At what pressure does the mean nearest-neighbour distance of SrBi (Cmcm) reach 3.3557 Å, within 0.0090 Å? This is determined by calculations with PBEsol in VASP 6.6.1. Runs may be made at 0, 1.5, 3 and 6 GPa. No other settings are possible.

The search begins at 0 GPa, with a result of 3.4001 Å.

The value obtained is too high. Physically, pressure usually brings the atoms closer together. The search accordingly proceeds to 1.5 GPa, with a result of 3.3551 Å.

The target is 3.3557 Å, and this result falls within the tolerance. The search ends after two runs.

An interpolation between the runs places the exact target of 3.3557 Å at about 1.48 GPa.